**Determination of the strain along [110] under uniaxial stress at which MgSc (CsCl type) attains a specified volume per atom**

Which strain along [110] under uniaxial stress gives MgSc (CsCl type) a volume per atom of 23.12 Å³, to a tolerance of 0.02 Å³? Runs with PBE in VASP 6.6.1 settle the question. The settings open to calculation are restricted to -1.6, -0.8, 0, +0.8 and +1.6 %.

Starting at +0.8 %, one obtains 23.37 Å³. The search has so far produced a value that is too high. Because stretching a crystal usually gives it more volume, it proceeds to -0.8 %, where the result is 23.19 Å³. Drawing a straight line through the two latest results gives roughly -1.42 %. The run is made at -1.6 %, the nearest available, and returns 23.12 Å³. That result lies within the tolerance, and the search is complete.